## Finding the biaxial strain in its plane at which YCl3 (single layer) reaches a given minimum direct gap

In this exercise we look for the biaxial strain in its plane at which YCl3 (single layer) has a minimum direct gap of 6.640 eV, within 0.009 eV. The calculations are done with HSE06@PBE in GPAW. We start from structures that had already been relaxed with PBE. Runs are available only at -1.5, -0.75, 0, +0.75 and +1.5 %, and no intermediate settings may be used.

The first run, at +1.5 %, gives 6.828 eV.
With the first setting taken from one end of the range, the value it gives is too high, and so the search can only continue in one direction. Moving on to +0.75 %, we obtain 6.805 eV.
The value moved the right way, though not far enough. A run further on, at 0 %, gives 6.754 eV.
A linear estimate from the last two points puts the target at roughly -1.68 %, so the next run is at -1.5 %, the nearest setting we can use. It yields 6.645 eV.
The result is within the tolerance of the target, so we stop here, having made four runs.